Among 14 crystals that contain silver, which one reaches a maximum zone-centre phonon frequency without LO shift of 371.43 cm⁻¹, within 9.00 cm⁻¹? Calculations with r2SCAN in GPAW 26.7.0 go through them one at a time. For every candidate, earlier calculations provide the mean nearest-neighbour distance, listed below.

```
candidate      structure  mean nearest-neighbour distance (Å)
Cu3Ag         Cu3Au type                                 2.64
NbAg3Te3Se           R3m                                 2.62
K2Ag2TeSe           P4mm                                 3.04
ZnAg           CsCl type                                 2.72
AlAg           CsCl type                                 2.77
AgW            CsCl type                                 2.77
Mg2AlAgSe4         I-42m                                 2.47
AlCd2AgTe4         I-42m                                 2.70
LiAg2Ge          Heusler                                 2.76
Ag2Pb       antifluorite                                 2.88
LiAg2Sb          Heusler                                 2.92
CuAgS               Cmcm                                 2.32
ZnCuAgGeS4           I-4                                 2.31
Ag3SI                 R3                                 2.64
```

Previous results for crystals that contain silver point to a simple pattern. Where the mean nearest-neighbour distance is larger, the maximum zone-centre phonon frequency without LO shift is mostly lower, and the search follows that.

Candidate one is ZnAg, and it gives 156.57 cm⁻¹. The result is below the target. Moving to a smaller mean nearest-neighbour distance, we try ZnCuAgGeS4 (2.31 Å), which gives 369.76 cm⁻¹. This crystal fits the target, and the search ends here.